**Finding the biaxial strain in the (001) plane that gives NbWCN (Pmma) a chosen mean nearest-neighbour distance**

At which biaxial strain in the (001) plane does the mean nearest-neighbour distance of NbWCN (Pmma) come to 2.1515 Å? The tolerance is 0.0009 Å. To answer this, I ran r2SCAN calculations in VASP. Runs are possible only at the following settings: -4.5, -3, -1.5 and 0 %.

I started at 0 %. This gives 2.1631 Å. So far the result is too high. Since stretching a crystal usually moves its atoms apart, the next setting should be −1.5 %. The run with −1.5 % gives 2.1577 Å. The last two runs define a straight line. This line reaches the target at roughly −3.2 %. The run at the nearest setting, −3 %, gives 2.1512 Å. This value is close enough to 2.1515 Å. No further runs are needed.